**Reaching a target mean nearest-neighbour distance in Ti4Al2CN (P-3m1) by varying the biaxial strain in the (0001) plane**

The task is to find the biaxial strain in the (0001) plane that brings the mean nearest-neighbour distance of Ti4Al2CN (P-3m1) to 2.2602 Å, within 0.0005 Å. Each run is a PBEsol calculation in Quantum ESPRESSO. Only the settings -1.5, -1, -0.5 and 0 % are open to us.

The search starts at 0 %, which gives 2.2634 Å. So far the value is too high. We know that stretching a crystal usually moves its atoms apart. The search therefore moves to -0.5 %. The result is 2.2599 Å. That result is close enough to the target of 2.2602 Å. The search stops here.